## Setting biaxial strain in the (001) plane so that TaNbO5 (P2_1/m) has the wanted volume per atom

This search concerns TaNbO5 (P2_1/m): which biaxial strain in the (001) plane gives a volume per atom of 14.32 Å³, within 0.04 Å³? Each run is a PET-OMAD-S calculation in UPET. Only the settings -1.5, 0, +1.5 and +3 % are available, so the search is limited to these values.

First setting: 0 %. Result: 13.76 Å³.
Our value is too low, and stretching a crystal usually gives it more volume. The search therefore moves to +1.5 %, where we get 14.03 Å³.
From the last two runs, a linear estimate points to +3.1 %. Rounding to the nearest available setting, we run at +3 % and obtain 14.32 Å³.
This is within the tolerance, so the search ends here.

All runs so far are collected in the following table, in chronological order.

```
strain (%)  volume per atom (Å³)
0                          13.76
1.5                        14.03
3                          14.32
```